Among 12 crystals that contain germanium, one with a minimum direct gap of 1.357 eV, within 0.200 eV, is sought. The minimum direct gap is obtained with r2SCAN+rVV10 in VASP 6.6.1, one candidate per run. Geometries come from a prior relaxation with r2SCAN+D3(BJ).

The candidates and their known mean atomic mass are as follows.

| candidate | structure | mean atomic mass (u) |
|---|---|---|
| GeSnBi4Te8 | Cm | 146.29 |
| TiGeTe6 | C2/m | 110.76 |
| SiGeO4 | I4_1/a | 27.45 |
| GeSnSe4 | P2/m | 84.54 |
| Ga2Ge4O11 | P-1 | 35.64 |
| Si3GeO8 | I-42m | 23.74 |
| GeF4 | C2/c | 29.72 |
| Zn2SiGeSe6 | R3 | 70.53 |
| GeSnSe4 | P-3m1 | 84.54 |
| GeSeS | C2/m | 61.22 |
| Ge3Sb2O9 | P6_3/m | 43.24 |
| AlGeTe3 | P-31m | 96.48 |

The candidates are crystals that contain germanium. For such crystals that contain germanium, earlier results link a higher mean atomic mass with a smaller minimum direct gap in most cases. The choice relies on this link. For the first candidate, GeSnBi4Te8, the minimum direct gap comes out as 0.268 eV. Below target. Next is AlGeTe3, chosen for its lower mean atomic mass (96.48 u), with the result 1.464 eV. This crystal meets the target, which ends the search.